We search 11 crystals that contain titanium for a Young's modulus of 141 GPa, within 10 GPa. Each candidate is calculated in turn with PET-MAD-S 1.6 in UPET.

For each candidate, the formation energy from earlier calculations is shown in the table.

```
candidate  structure  formation energy (eV/atom)
Sc3TiN4        Pm-3m                      -2.147
TiNbAl6         C2/m                      -0.456
Ti4CN3          Pmmm                      -1.785
Ti2V2WC5         R3m                      -0.641
TiTaSi2         Immm                      -0.382
HfTiN2            C2                      -1.941
Ti8Si7Ge        Fmmm                      -0.528
HfTi8           Amm2                       0.014
TiTa2NbC4        R3m                      -0.826
Ti3MoC4       I4/mmm                      -0.835
Zr3HfTiN5       Imm2                      -1.945
```

For crystals that contain titanium, a higher formation energy mostly goes with a lower Young's modulus. The choice of candidate follows this.

First candidate: Zr3HfTiN5. Result: 335 GPa. The result exceeds the target. We move to Ti2V2WC5, with a higher formation energy of -0.641 eV/atom, and get 418 GPa. For Ti2V2WC5, the value moved the wrong way. The formation energy is therefore not the only factor. The search goes on. To bring the value down, a crystal with a higher formation energy is chosen. This is HfTi8 (0.014 eV/atom), which gives 142 GPa. This is the crystal sought. The search ends after three runs.